The aim is a mean nearest-neighbour distance of 1.8708 Å (tolerance 0.0009 Å) for SiC (R3m), to be reached by adjusting the shear strain between [11-20] and [1-100]. All runs are carried out with LAMMPS at the Tersoff level. No settings other than 0, +2.25, +4.5 and +6.75 % are available for runs.

The initial run is carried out at +2.25 % and gives 1.8815 Å. Too high a value is obtained, and with one run alone the direction cannot be judged. A second run at 0 % gives 1.8876 Å.

A straight line through the last two runs reaches the target at about +6.2 %. The nearest available setting, +6.75 %, gives 1.8705 Å. The target of 1.8708 Å is thus reached within the tolerance, and the search ends here.